Setting the volume per atom of HfTiCN (P4/mmm) by adjusting the strain along [001] under uniaxial stress

This page records a search for the strain along [001] under uniaxial stress at which the volume per atom of HfTiCN (P4/mmm) comes to 10.905 Å³, with a tolerance of 0.010 Å³. All runs use PBEsol in the unnamed plane-wave code. The runs are restricted to -1.6, -0.8, 0, +0.8 and +1.6 %. No other settings can be used.

At 0 %, the first value obtained is 10.852 Å³. The current value is too low. It is known that stretching a crystal usually gives it more volume, so +1.6 % is the sensible next step. The run at +1.6 % gives 10.966 Å³.

Drawing a straight line through the last two results puts the target at roughly +0.74 %. We therefore run at +0.8 %, the closest setting available, and get 10.909 Å³. That is close enough to the target of 10.905 Å³, and the search stops after three runs.